**Search over biaxial strain in the (11-20) plane for a chosen minimum direct gap of Sc3GaO6 (R3)**

At which biaxial strain in the (11-20) plane does the minimum direct gap of Sc3GaO6 (R3) come to 4.342 eV, within 0.010 eV? The search answers this with vdW-DF calculations in SIESTA. The structures used here come from an earlier relaxation with r2SCAN. Calculations are available only at -3, -1.5, 0, +1.5 and +3 %.

The first run is at 0 %. It gives 4.423 eV.

This value is too high. One run does not show which way to go. A second run is therefore made at +3 %. It gives 4.244 eV.

A linear estimate gives about +1.4 %. The run is made at +1.5 %, as close as the settings allow. The result is 4.340 eV.

This is within the tolerance. The search ends here.

For reference, the following table gives every run in the order in which it was made.

```
strain (%)  minimum direct gap (eV)
0                             4.423
3                             4.244
1.5                           4.340
```